Our aim was to find a candidate among 14 crystals with the Heusler structure with a lattice parameter a within 0.0400 Å of 6.1059 Å. The calculations were done one crystal at a time in VASP 6.6.1 with r2SCAN. To guide the search, the table shows the known mean atomic mass of each candidate.

| candidate | mean atomic mass (u) |
|---|---|
| ScTaFe2 | 84 |
| Ni2WSn | 105 |
| SrCaCd2 | 88 |
| AlCuRu2 | 73 |
| MnAg2Sn | 97 |
| NbPtRu2 | 123 |
| TiNbRu2 | 86 |
| Ru2SiAs | 76 |
| AlFe2W | 81 |
| Dy2NiIr | 144 |
| LiMg2Zn | 30 |
| Zr2TiGe | 76 |
| CrCo2Ge | 61 |
| TiGaNi2 | 59 |

Previous results for crystals with the Heusler structure suggest that the mean atomic mass and the lattice parameter a tend to rise together: a higher mean atomic mass mostly means a larger lattice parameter a. We let this guide our choice.

1. First we calculated AlCuRu2: 5.9245 Å.
2. Since this is too low, the next candidate should have a higher mean atomic mass. We chose AlFe2W (81 u) and got 5.8208 Å.
3. Against our rule of thumb, AlFe2W ends up further from the target. This shows that the mean atomic mass is not the only thing that counts, so we continued the search. With the result below the target, I go to a higher mean atomic mass and calculate SrCaCd2 (88 u). It gives 7.8640 Å.
4. Drawing a straight line through the two latest results, we expect the target near a mean atomic mass of 82 u. The closest remaining candidate is ScTaFe2 at 84 u, which gives 6.1067 Å.

This crystal fits the target of 6.1059 Å, and the search ends after four runs.